# Search over share of Mg replaced by Ba for a target lattice parameter a of MgO (rock salt)

Which share of Mg replaced by Ba gives MgO (rock salt) a lattice parameter a of 4.174 Å, within 0.060 Å? Runs with PBEsol in Quantum ESPRESSO 7.5 settle it. Runs can be done only at 0, 25, 50, 75 and 100 %.

At 25 %, the first result is 4.783 Å. The value exceeds the target. To find the direction, a second run is made at 50 %. It gives 5.107 Å. The last step went the wrong way, so the next run is on the other side, at 0 %: 4.216 Å. That meets the target 4.174 Å within the tolerance. Search complete after three runs.